Finding a crystal with a given Debye temperature among crystals of two elements

We search 10 crystals of two elements for one with a Debye temperature of 568.5 K. A deviation of up to 20.0 K is accepted. Each candidate is calculated in turn with SevenNet-0 in SevenNet 0.13.0. Before the search, the mean atomic mass is known for all candidates. Here are the values.

| candidate | mean atomic mass (u) |
|---|---|
| Mg2Pb (antifluorite) | 85.3 |
| Ga2O3 (R-3c) | 37.5 |
| Ag2Te (P2_1/c) | 114.4 |
| MgO (wurtzite) | 20.2 |
| Pd2Si (antifluorite) | 80.3 |
| SiO2 (P3_121) | 20.0 |
| NbW3 (P2/m) | 161.1 |
| CuAg (WC type) | 85.7 |
| MgS (wurtzite) | 28.2 |
| MoB2 (P6/mmm) | 39.2 |

Earlier results for crystals of two elements show a pattern. Those with a higher mean atomic mass mostly have a lower Debye temperature. This guides our choice among them.

The first candidate is NbW3. Its Debye temperature comes out at 210.6 K. The value lies below the target. So the next candidate should have a lower mean atomic mass. We take Pd2Si, whose mean atomic mass is 80.3 u. The result is 304.1 K. This is below the target. A lower mean atomic mass should help. MgO has a mean atomic mass of 20.2 u, and its result is 577.3 K. This crystal meets the target within the tolerance. No further candidates are needed.